The question is at which share of Mg replaced by Be the lattice parameter a of MgC2 (rutile) reaches 3.5383 Å, within 0.0300 Å. We answer it with r2SCAN+rVV10 calculations in the unnamed plane-wave code. The available runs are at 0, 25, 50, 75 and 100 % only.

The first calculation is at 100 %, and it gives 3.3537 Å. The first run used a setting at the end of the range. Its result was too low. Only settings on one side remain. The next run uses 75 %. It gives 3.5307 Å. That is within the tolerance, so the search stops here.